**Tuning the density of states near the Fermi level of NbMoN2 (P-6m2) by share of Nb replaced by Hf**

This section describes a search for the share of Nb replaced by Hf that brings the density of states near the Fermi level of NbMoN2 (P-6m2) to 0.35 states/eV per atom, with a tolerance of 0.01 states/eV per atom. All runs use optB88-vdW in CP2K 2026.2. These calculations were performed on structures that had already been relaxed at the PBEsol level. Calculations can be performed only at 0, 33.3, 66.7 and 100 %.

The initial setting is 100 %, for which the calculation gives 0.28 states/eV per atom.

Because the first run was placed at the end of the available range and its value was too low, the search is restricted to the settings on one side. The next run uses 33.3 %, and 0.35 states/eV per atom is obtained.

This is within the tolerance around the target of 0.35 states/eV per atom, and the search is ended after two runs.